Let us find the biaxial strain in the (100) plane at which B3PN2 (Imm2) reaches a volume per atom of 7.972 Å³, to within 0.020 Å³. We try settings one at a time, calculating each with Quantum ESPRESSO 7.5 at the PBEsol level. Only the settings 0, +1.2, +2.4 and +3.6 % are open to us, so we work with these.

Our first try is at 0 %, and it comes out at 7.643 Å³. The current value is too low, and stretching a crystal usually gives it more volume. Both together point to +1.2 % as the next setting. Running it gives 7.802 Å³.

From the last two results, a straight line suggests about +2.5 %. So we try +2.4 %, the nearest available setting. The result is 7.965 Å³. That is within the tolerance of the target, so no further runs are needed.